**Which pressure puts the volume per atom of TaVO4 (Cmmm) where we want it**

To find the pressure that brings the volume per atom of TaVO4 (Cmmm) to 11.25 Å³ (within 0.04 Å³), I ran a series of PW91 calculations with SIESTA 5.4.2. Only the following settings are available for the runs: 0, 5, 10, 15 and 20 GPa.

The first run, at 5 GPa, gives 10.97 Å³. The value so far is too low. Since pressure lowers the volume per atom, the next setting to try is 0 GPa, and that gives 11.23 Å³. That meets the target within the tolerance, and the search ends here.